Which of 9 crystals that contain indium has an effective electron mass of 0.140 mₑ, within 0.007 mₑ? We calculate effective electron mass for one candidate at a time, at the r2SCAN+rVV10 level with VASP. Geometry relaxation had been carried out with r2SCAN before these calculations. From earlier calculations, the band gap of every candidate is already known and is given in the following table.

```json
[
  {"candidate": "In2O3", "structure": "P3_121", "band gap (eV)": 0.79},
  {"candidate": "Ga2In4As3P3", "structure": "P3m1", "band gap (eV)": 0.37},
  {"candidate": "YScIn2N4", "structure": "I-4m2", "band gap (eV)": 1.56},
  {"candidate": "Al2GaIn2N5", "structure": "I-4m2", "band gap (eV)": 1.34},
  {"candidate": "TaNbIn2O8", "structure": "P2", "band gap (eV)": 3.87},
  {"candidate": "In6SbAsP4", "structure": "C222", "band gap (eV)": 0.44},
  {"candidate": "InAgS2", "structure": "I-42d", "band gap (eV)": 0.77},
  {"candidate": "AlGa2In2P5", "structure": "R3m", "band gap (eV)": 1.16},
  {"candidate": "GaInCdS4", "structure": "P222", "band gap (eV)": 1.96}
]
```

Guided by earlier results for crystals that contain indium, in which a larger band gap mostly accompanies a larger effective electron mass, the search picks candidates accordingly.

First in line is YScIn2N4, with an effective electron mass of 0.207 mₑ. A smaller band gap is needed, and Al2GaIn2N5 (1.34 eV) is calculated next, returning 0.183 mₑ. Next comes In2O3, whose band gap of 0.79 eV is closest to the linear estimate of 0.95 eV. Its result is 0.141 mₑ. With this, the crystal sought is found after three runs.